Finding the biaxial strain in the (001) plane that sets the strain normal to the plane of Sc2InN3 (Immm)

This search looks for the biaxial strain in the (001) plane at which the strain normal to the plane of Sc2InN3 (Immm) comes to 0.691 %, within 0.100 %. Each run uses RPBE in SIESTA. Only the values -2.4, -1.2, +1.2 and +2.4 % can be sampled in the calculations.

We start at +2.4 %. The result is -1.108 %. The value so far is too low. We know that a crystal that is stretched in a plane usually gets thinner across it. The next run therefore used -1.2 %. It gave 0.649 %. This result lies close enough to the target of 0.691 %. The search stops after two runs.